# Tuning the volume per atom of YSe (rock salt) by varying the biaxial strain in the (001) plane

Search over biaxial strain in the (001) plane for YSe (rock salt), target volume per atom 24.3 Å³ within 0.1 Å³, using PET-MAD-S 1.6 in UPET. Settings other than -2, -1, 0, +1 and +2 % cannot be run.

Run 1, at 0 %, gives 23.9 Å³. Stretching a crystal usually gives it more volume. With the value too low, this points to +2 %, which gives 24.7 Å³.

A straight line through the last two runs reaches the target near +1.0 %. The nearest available setting is +1 %, which gives 24.3 Å³. The target of 24.3 Å³ is met within tolerance, so the search stops here.